For CuAgCl2 (P3m1), I searched for the biaxial strain in the (0001) plane that gives a maximum zone-centre phonon frequency without LO shift of 237.09 cm⁻¹ within 0.70 cm⁻¹, using PBE in VASP. There are no runs outside 0, +1.2, +2.4 and +3.6 %, so intermediate settings cannot be checked.

Starting at +1.2 % gives 232.31 cm⁻¹.

Below the target, and one run cannot tell which way to move. At 0 %: 237.41 cm⁻¹. The target was 237.09 cm⁻¹, and this result is within the tolerance, which ends the search.